Calculations with PBE in GPAW with local orbitals determine the strain along a shortest lattice vector under uniaxial stress that brings the band gap of Ga4In2Se3S3 (single layer) to 1.760 eV within 0.030 eV. Before these calculations, all structures were relaxed with PBEsol. Of all settings, only 0, +1.5, +3 and +6 % can be used for runs.

Starting at 0 %, the result is 2.041 eV.

The first run used the extreme setting, and its value was too high, so only settings on one side remain. Next is +3 %, giving 1.767 eV.

The search is complete after two runs, as this result lies within tolerance.